For Si3N4 (I-43d), I searched for the pressure that brings the minimum direct gap to 4.433 eV ± 0.010 eV. All runs used PBE in Quantum ESPRESSO 7.5. Only the settings 0, 5, 10, 15 and 20 GPa are open to me for calculations.

I began with a run at 0 GPa, which gave 4.213 eV.

I started at the end of the available range and got a value that was too low. That leaves only the settings on one side, and I continued with 5 GPa, which gave 4.280 eV.

A straight line through the last two runs reaches the target at about 16.4 GPa. The nearest available setting is 15 GPa, which gave 4.388 eV.

The linear estimate from the two latest runs is 19.2 GPa. Taking the nearest setting, 20 GPa, I obtained 4.430 eV.

The result lies within the tolerance of the target, so no further runs are needed.